Target lattice parameter a of Nb2C (CdI2 type): search over pressure

For Nb2C (CdI2 type), the pressure is to be found at which the lattice parameter a equals 3.064 Å to within 0.002 Å. The question is answered by calculations with PBEsol, using the unnamed code. No settings other than 0, 3, 6 and 12 GPa were considered in the calculations.

The value obtained in the first run, at 0 GPa, is 3.110 Å.

The next run used 3 GPa, which gave 3.097 Å. This setting was chosen on the side indicated by physics, since pressure usually shortens the lattice parameters and the preceding value was too high.

A linear estimate through the last two results gives about 10.6 GPa. The closest available setting, 12 GPa, is used next and yields 3.063 Å.

The target 3.064 Å is thereby reached within the tolerance, and no further runs were made.

The following table lists every run described above, in the order of execution.

| pressure (GPa) | a (Å) |
|---|---|
| 0 | 3.110 |
| 3 | 3.097 |
| 12 | 3.063 |